### How we set the strain normal to the plane of AlN (rock salt) by changing the biaxial strain in the (111) plane

We wanted to find the biaxial strain in the (111) plane at which AlN (rock salt) had a strain normal to the plane of -0.22 %, give or take 0.02 %. For that we ran PBE in CP2K. Only the settings -2, -1, +1 and +2 % are admissible for the calculations.

We opened with a run at +1 %. It returned -0.11 %. At this point the value was too high. We knew that a crystal that is stretched in a plane usually gets thinner across it, so we moved to +2 %, which gave -0.22 %. This result was close enough to the target of -0.22 %, and the search ended after two runs.